Finding the biaxial strain in its plane that gives WS2 (single layer) a chosen minimum direct gap

At which biaxial strain in its plane does the minimum direct gap of WS2 (single layer) reach 1.48 eV, within 0.02 eV? This section answers the question with r2SCAN calculations in VASP 6.6.1. You may choose only among 0, +1, +2 and +4 %, since no other settings can be run.

The first run, at 0 %, gives 1.95 eV.

The first run was made at an extreme setting, and the result was above the target. This leaves settings on one side only. We therefore try +1 % next and obtain 1.81 eV.

If we draw a straight line through the last two results, it meets the target at roughly +3.4 %. We use the closest setting, +4 %, and obtain 1.47 eV.

That is close enough to 1.48 eV, and no further runs are needed.